Which of 8 crystals of space group Cm has a maximum zone-centre phonon frequency without LO shift of 954.69 cm⁻¹, within 20.00 cm⁻¹? To answer this, PBEsol calculations in VASP 6.6.1 were run for one candidate at a time.

The volume per atom of each candidate was known from earlier calculations and is listed below.

| candidate | volume per atom (Å³) |
|---|---|
| Zn6Te5Se | 27.0 |
| Ge2TeS | 22.8 |
| Sb4Te3S3 | 27.5 |
| LiBSe2 | 19.3 |
| Mg2BeCdS4 | 20.7 |
| Cd2MoSiO7 | 13.7 |
| K2IBrO6 | 16.9 |
| GeSnS2 | 21.4 |

The choice of candidates followed a trend seen in earlier results for crystals of space group Cm: where the volume per atom was larger, the maximum zone-centre phonon frequency without LO shift was mostly lower.

The search began with LiBSe2, which gave 801.17 cm⁻¹.

Too low. A smaller volume per atom was sought, and K2IBrO6, at 16.9 Å³, gave 783.36 cm⁻¹.

Against expectation, K2IBrO6 moved the result away from the target, showing that the volume per atom did not account for everything. The search continued. Since the value fell short of the target, Cd2MoSiO7 was chosen for its smaller volume per atom of 13.7 Å³. Its result was 942.79 cm⁻¹.

With this result inside the tolerance, the crystal was identified and no further candidates were examined. The search used three runs.